Which of 8 crystals of space group P6_3mc has a band gap of 4.467 eV, within 0.200 eV? The band gap is calculated for one candidate at a time with HSE06 in the unnamed plane-wave code. The crystal structures used here were relaxed beforehand with PBEsol.

The mean atomic mass of each candidate is listed below. These values are already known.

```
candidate  mean atomic mass (u)
ScAl2N3                    23.5
CaCdGeP2                   57.4
ZrSiC2                     35.8
Al2GaN3                    27.6
Al2BN3                     17.8
MnAg6O4                    69.7
Al2InN3                    35.1
MnInCu4                    70.7
```

In crystals of space group P6_3mc, mean atomic mass and band gap mostly move in opposite directions, according to earlier results. So a higher mean atomic mass points to a smaller band gap. This guides the choice.

Al2BN3 goes first and gives 5.590 eV. Since this exceeds the target, the search moves to a higher mean atomic mass. ScAl2N3 has 23.5 u and gives 4.541 eV. This is the crystal sought. The search took two runs.